The linear thermal expansion coefficient at 300 K of CaF2 (fluorite) is to be brought to 14.7 ×10⁻⁶/K, within 0.5 ×10⁻⁶/K, by choosing the pressure. Calculations use PBEsol in VASP. Only the settings 0, 4, 8 and 16 GPa are available for calculation.

At 0 GPa, the first run yields 18.5 ×10⁻⁶/K.

A value that is too high at the end of the range leaves only one direction open. This was the case for the first run. The next run used 4 GPa. The calculation gave 14.4 ×10⁻⁶/K.

This result matches the target of 14.7 ×10⁻⁶/K within the tolerance. The search ends here, after two runs.

Interpolating between the runs, the exact target of 14.7 ×10⁻⁶/K lies at about 3.71 GPa.